**Which of the crystals that contain boron meets the effective hole mass target**

The question is which of 14 crystals that contain boron reaches an effective hole mass of 0.38 mₑ, within 0.04 mₑ. Candidates are calculated one after another using PBEsol in VASP. The candidates, with band gap as known from earlier calculations:

```
candidate,band gap (eV)
Al5B2Sb2As5 (R3m),0.7
B3PC6N2 (P1),1.6
Al4BSb3As2 (Cm),0.6
B5SbAs2P2 (R3m),0.3
TiCdB2O6 (R-3),2.8
Al2Ga2B3As7 (I-4m2),0.6
KMgBO3 (P6_3/mmc),4.1
AlGaB2As4 (P-42m),0.6
Al3GaB2As6 (P31m),0.5
AlGaB2N4 (R3m),2.6
TiHgB2O6 (R-3),2.1
Al4BSbAs4 (Imm2),0.9
Al4GaBN6 (Cm),3.8
Ga5BN6 (R3),2.4
```

In crystals that contain boron, band gap is a useful guide, since earlier results mostly pair a larger band gap with a larger effective hole mass.

1. Al4GaBN6 is calculated first and gives 0.77 mₑ.
2. Since the value is too high, AlGaB2N4 is tried next for its smaller band gap of 2.6 eV. It gives 0.63 mₑ.
3. Linear estimate from the last two results: a band gap of about 0.5 eV. Next is Al3GaB2As6 (0.5 eV), the closest left, with 0.23 mₑ.
4. A straight line through the last two results puts the target at a band gap of about 1.3 eV. Of those left, B3PC6N2 comes nearest (1.6 eV) and gives 0.37 mₑ.

Found after four runs: this crystal is within the tolerance of the target value.